Selecting among crystals of space group P-6m2 by their elastic constants C33

Among 10 crystals of space group P-6m2, I look for an elastic constant C33 of 252.39 GPa within 9.00 GPa. Each candidate is calculated in turn with PET-OMat-S in UPET.

For each candidate, earlier calculations provide the mean nearest-neighbour distance, which I list below.

| candidate | mean nearest-neighbour distance (Å) |
|---|---|
| Co3Ge2 | 2.3411 |
| LaCeRu2Sn2 | 2.8896 |
| Mn2PI | 2.5785 |
| W4MoN5 | 2.1907 |
| Co2SbP | 2.3905 |
| La2Zn2CoNi7 | 2.5296 |
| Mg2ScSe3F | 2.5820 |
| LiZr4AlC2 | 2.5131 |
| Ni2Pd2SiGe | 2.4679 |
| MgPb3 | 3.3401 |

Since earlier results for crystals of space group P-6m2 mostly pair a larger mean nearest-neighbour distance with a lower elastic constant C33, I use the mean nearest-neighbour distance to pick which candidate to try.

Mg2ScSe3F is calculated first and gives 135.58 GPa.

Since the value is too low, the next candidate should have a smaller mean nearest-neighbour distance. I take Co3Ge2 (2.3411 Å), which yields 294.30 GPa.

From a linear estimate based on the last two results, I expect the target near a mean nearest-neighbour distance of 2.4047 Å. The nearest remaining candidate is Co2SbP, at 2.3905 Å, which yields 217.13 GPa.

I stopped the search once no untried candidate remained with mean nearest-neighbour distance between 2.3411 Å and 2.3905 Å, the range implied by my results and by the search rule. In total I made three runs. The closest I came was Co2SbP's 217.13 GPa.